The target is a mean nearest-neighbour distance of 3.5285 Å for Ba2Si (antifluorite), with a tolerance of 0.0020 Å. The thickness of a film with (111) faces is varied between runs, each calculated with PET-OMat-S in UPET 0.3.1. At settings other than 4.6, 9.3, 13.9 and 18.5 Å, no runs could be done.

The first run, at 13.9 Å, gives 3.4945 Å. The result falls short of the target, and one run alone does not show which way the setting should change. A second run at 9.3 Å gives 3.5029 Å. Since the result moved toward the target without reaching it, the next run is made further on, at 4.6 Å. It yields 3.5283 Å. This result is close enough to the target of 3.5285 Å, so the search stops here, after three runs in total.